# Searching crystals that contain sulfur for a target density

Target: a density of 3.128 g/cm³, within 0.080 g/cm³, among 11 crystals that contain sulfur. Candidates were calculated one by one with r2SCAN in the unnamed plane-wave code. For all candidates the mean atomic mass is already available:

| candidate | mean atomic mass (u) |
|---|---|
| CoNi2S4 (spinel) | 44 |
| Mg3Zn2S5 (I4/mmm) | 36 |
| Zr2As3PS12 (Pm) | 46 |
| Mg4Se3S (P-6m2) | 46 |
| Ag5PS4ICl (Pm) | 72 |
| LiVS2 (P-3m1) | 31 |
| MgZn3Se2S2 (C2) | 55 |
| GeSnS2 (R-3m) | 64 |
| Zn2SeS (R3m) | 60 |
| PtSnS4 (Imma) | 74 |
| GaPSe2S2 (C2) | 54 |

Among earlier results for crystals that contain sulfur, those with a higher mean atomic mass mostly have a higher density, which guides the choice here.

Starting with CoNi2S4, we obtain 4.985 g/cm³.

Too high. A lower mean atomic mass should help, so LiVS2 (31 u) comes next, giving 3.177 g/cm³.

This is the crystal sought, so the search ends here.